For MoS2 (R3m), we look for the strain along [1-100] under uniaxial stress that brings the band gap to 1.338 eV, within 0.008 eV. Each run uses TASK in VASP 6.6.1. Before these calculations, we relax the crystal structures with a different method, HSE06+D3. The settings we can actually compute are -2, -1, 0, +1 and +2 %, and that is the full list.

We start at 0 % and get 1.278 eV.

We need a higher value but can't tell the direction from one run, so we check −1 %. It gives 1.338 eV.

Close enough: the result sits within the tolerance, so the search ends here.